## Which of the films with (001) faces has the ionisation energy we want?

Which of 10 films with (001) faces has an ionisation energy of 5.367 eV, within 0.100 eV? I calculate the ionisation energy with PBE in VASP, one candidate at a time.

For each candidate, the mean nearest-neighbour distance is known from earlier work, and I collect the values in the following table.

| candidate | crystal structure | film | mean nearest-neighbour distance (Å) |
|---|---|---|---|
| Li2CO3(001) | C2/c | 11.5 Å | 1.4967 |
| MgHf2O5(001) | Cmcm | 10.5 Å | 1.9672 |
| Ti3S2O4(001) | – | 7 Å, S at the surface | 2.0306 |
| MgZnO2(001) | I4_1/amd | 4.3 Å | 2.1261 |
| Y2HfO5(001) | Cmcm | 16.3 Å | 2.1056 |
| HfO2(001) | Pbca | 10.2 Å | 2.0349 |
| Zr3Ti3Se4O8(001) | – | 8 Å, Se at the surface | 2.0743 |
| ScAlO3(001) | Pnma | 7.5 Å | 1.9256 |
| PbS(001) | rock salt | 5.9 Å | 2.6989 |
| Hg(001) | – | 8 Å, Hg at the surface | 3.5337 |

To pick candidates, I rely on what earlier results show for films with (001) faces: those with a larger mean nearest-neighbour distance mostly have a lower ionisation energy.

The first candidate is Li2CO3(001), and its ionisation energy comes out as 6.042 eV. Too high. The next candidate should have a larger mean nearest-neighbour distance, so I pick ScAlO3(001) (1.9256 Å), which gives 6.464 eV. The rule of thumb fails for ScAlO3(001), whose result moved away from the target. Clearly mean nearest-neighbour distance does not decide everything. I continue. I need a lower value, so I go to a crystal with a larger mean nearest-neighbour distance. For PbS(001), with 2.6989 Å, I get 4.469 eV. The last two results, joined by a straight line, point to a mean nearest-neighbour distance of about 2.3508 Å. I pick MgZnO2(001), the nearest remaining candidate with 2.1261 Å, which gives 4.631 eV. I need a higher value, so I go to a crystal with a smaller mean nearest-neighbour distance. For MgHf2O5(001), with 1.9672 Å, I get 5.430 eV. This is the crystal I was after, which ends the search.